Solving for strain along the line at right angles to a shortest lattice vector under uniaxial stress at a prescribed ionisation energy of SnO2 (single layer)

The strain along the line at right angles to a shortest lattice vector under uniaxial stress is sought at which the ionisation energy of SnO2 (single layer) comes to 8.800 eV, within 0.006 eV. The ionisation energy is calculated with rSCAN in VASP 6.6.1. All structures were first relaxed with PBEsol. The admissible settings are -1, 0, +1 and +2 %, and no others.

Run 1 (0 %): 8.844 eV.

Since the value is too high and one run cannot show the direction, the next run is at +1 %. It gives 8.801 eV.

This is close enough to the target, and the search ends here after two runs.